## Target density of states near the Fermi level of TaCo3 (Cu3Au type): scan over thickness of a film with (111) faces

Calculations with PBEsol in the unnamed plane-wave code were run for TaCo3 (Cu3Au type) to find the thickness of a film with (111) faces giving a density of states near the Fermi level of 1.3 states/eV per atom, within 0.1 states/eV per atom. Runs could be carried out only at 4.1, 6.2, 8.3 and 10.4 Å.

The first run, at 4.1 Å, gave 1.9 states/eV per atom. The opening run sat at one end of the range of settings, and its result was too high. That left settings on one side only, and the run at 8.3 Å that followed gave 1.6 states/eV per atom. The last step went the right way but not far enough, so the next run was made further on, at 10.4 Å. It gave 1.4 states/eV per atom. This met the requirement, and no further runs were made.

For reference, the runs described above are given below in the order in which they were performed.

```json
[
  {"thickness (Å)": 4.1, "DOS within 0.2 eV of the Fermi level (states/eV per atom)": 1.9},
  {"thickness (Å)": 8.3, "DOS within 0.2 eV of the Fermi level (states/eV per atom)": 1.6},
  {"thickness (Å)": 10.4, "DOS within 0.2 eV of the Fermi level (states/eV per atom)": 1.4}
]
```